At which share of Sc replaced by Li does the volume per atom of Sc (fcc) reach 22.23 Å³, within 0.20 Å³? This is determined by calculations with PBE in CP2K. No settings other than 0, 25, 50, 75 and 100 % were considered in the calculations.

First, a run at 75 % is performed, giving 21.71 Å³. This is too low, and the direction cannot be told from one run, so a second run is made at 25 %, giving 23.50 Å³.

The target is estimated at about 60 % by a straight line through the two latest runs. The nearest setting that can be used is 50 %, and it gives 22.34 Å³. The target 22.23 Å³ is thereby reached within the tolerance, and no further runs were made.

A complete record of the runs, arranged in the order in which they were made, is given in the table below.

```
share replaced (%)	volume per atom (Å³)
75	21.71
25	23.50
50	22.34
```